Let me now determine at which biaxial strain in the (0001) plane the strain normal to the plane of ZnHgS2 (P3m1) equals 1.351 % to within 0.100 %. I calculate it with LDA, running VASP 6.6.1. For this question I work with the settings -1.6, -0.8, +0.8 and +1.6 % only, because those are the ones at which a run can be done.

To start, I take +0.8 % and get −0.648 %. So far the result is too low, and I know that a crystal that is stretched in a plane usually gets thinner across it. That points me to −1.6 %. It gives 1.295 %. That meets the target 1.351 % within the tolerance, and I stop.